# Finding the biaxial strain in the (0001) plane at which ScAuO2 (P6_3/mmc) reaches the wanted band gap

The task was to find, by calculation with GLLB-SC in GPAW, the biaxial strain in the (0001) plane at which ScAuO2 (P6_3/mmc) has a band gap of 3.010 eV within 0.060 eV. Before these calculations, the structures had been relaxed with PBEsol. I should say that runs are possible at -1.5, 0, +1.5 and +3 % and at nothing in between.

At +3 %, the first calculation gave 3.733 eV.

Next comes 0 %, with a result of 3.174 eV. The reason for this choice is that the first run, at an end of the available settings, gave a value that was too high, which leaves only one side open.

A linear estimate from the last two runs gives about −0.9 %. The next run was therefore at −1.5 %, the nearest available setting, with a result of 2.877 eV.

Neither −1.5 % nor 0 % gives a result within the tolerance, although they are neighbouring settings and 3.010 eV lies between their results. Of the two, −1.5 % comes closest, at 2.877 eV. Drawing a straight line between the two results puts the target at about −0.8 %.